# Finding the strain along [11-20] under uniaxial stress at which BiSbTe3 (P3m1) reaches a given volume per atom

The volume per atom of BiSbTe3 (P3m1) depends on the strain along [11-20] under uniaxial stress. We seek the setting that gives 34.067 Å³, within 0.020 Å³, using calculations with r2SCAN+D3(BJ) in VASP 6.6.1. Calculations are available only at the following settings: 0, +1.5, +3 and +4.5 %.

A first calculation at +4.5 % gives a value of 34.205 Å³.

We know from physics that stretching a crystal usually gives it more volume. With the present value too high, the appropriate next setting is +1.5 %, and the calculation there gives 33.942 Å³.

From a linear estimate based on the last two runs, the target should be reached at about +2.9 %. The run at +3 %, the nearest possible setting, gives 34.076 Å³.

The result is within the tolerance, so the target of 34.067 Å³ is met and no further runs are needed.